Which of 9 crystals that contain silver has an effective electron mass of 0.198 mₑ, within 0.040 mₑ, is determined by calculating the effective electron mass for one candidate at a time with WC in GPAW 26.7.0. Before these calculations, the structures were relaxed with PBE. For each candidate, the band gap has been obtained in earlier calculations. The values are as follows.

\begin{tabular}{lr}
\hline
candidate & band gap (eV) \\
\hline
AlGaAg2Te4 (I-4) & 0.476 \\
ZnAg2SiSe4 (P1) & 0.380 \\
LiTaNbAgO6 (C2) & 2.299 \\
AlAgTe2 (I-42d) & 0.931 \\
Li2AlAgN2 (Pmn2\_1) & 0.307 \\
Ag2Si2O5 (P2) & 1.070 \\
Ag10P2S8ICl3 (Cm) & 1.137 \\
Ag10P2S8I3Cl (Cm) & 1.088 \\
LiAgI2O6 (P3) & 2.019 \\
\hline
\end{tabular}

Earlier results for crystals that contain silver show that those with a larger band gap mostly have a larger effective electron mass. For crystals that contain silver, this is used to guide the choice. The first candidate is LiAgI2O6, with a calculated effective electron mass of 1.125 mₑ. With the result too high, AlGaAg2Te4 is calculated next, as its band gap of 0.476 eV is smaller. The value obtained is 0.059 mₑ. With the result too low, AlAgTe2 is calculated next, as its band gap of 0.931 eV is larger. The value obtained is 0.094 mₑ. As the last value lies below the target, Ag10P2S8I3Cl, with a larger band gap of 1.088 eV, follows. It yields 0.194 mₑ. This is the crystal that was looked for. The search is concluded after four runs.